### A crystal with a chosen band gap, picked from crystals that contain aluminium

Target: a band gap of 3.4 eV, within 0.1 eV. Candidates: 15 crystals that contain aluminium. Each is calculated in turn with PBEsol in Quantum ESPRESSO 7.5. Geometries were not relaxed here. They were taken from a relaxation with PBE. Candidates and their known mean atomic mass:

| candidate | mean atomic mass (u) |
|---|---|
| Al8As7P (Pm) | 48.21 |
| Al2O3 (Pnnm) | 20.39 |
| LaAlGe (I4_1md) | 79.51 |
| AlAs (wurtzite) | 50.95 |
| Al3SbAsP (P3m1) | 51.43 |
| MgAl4CdO8 (F-43m) | 26.62 |
| Al2Ga2Ni7 (P-6m2) | 54.93 |
| AlGaAsN (P222_1) | 46.41 |
| Al3CuPt (P-3m1) | 67.91 |
| YScAlInO6 (R3) | 37.17 |
| AlGaCu2Se4 (I-4) | 67.46 |
| Al3AsP2 (P3m1) | 36.30 |
| TiAl6W (P4/mmm) | 49.20 |
| AlAgRuW (F-43m) | 104.94 |
| VAlO4 (Cmmm) | 23.65 |

For crystals that contain aluminium, earlier results indicate that the band gap is mostly smaller where the mean atomic mass is higher. The search uses this to decide which candidate to try.

The search starts with VAlO4. The result is 0.2 eV. That is too low. So the next candidate has a lower mean atomic mass: Al2O3, with 20.39 u. It gives 3.3 eV. This is the one that was looked for, with the target of 3.4 eV met.